For Al5GaN6 (P3m1), the density should come to 3.783 g/cm³, within 0.004 g/cm³, and the task is to find the strain along [0001] under uniaxial stress that does this. Calculations are made with PBEsol in Quantum ESPRESSO. The setup allows runs at -1.2, 0, +1.2 and +2.4 %, with no settings in between or beyond these.

First run: at 0 %, the value is 3.758 g/cm³. So far the result is too low. It is known that stretching a crystal usually lowers its density. That points to −1.2 % as the next setting, and it gives 3.784 g/cm³.

That is close enough to the target of 3.783 g/cm³, and the search stops after two runs. Interpolated between the runs, 3.783 g/cm³ exactly corresponds to roughly −1.15 %.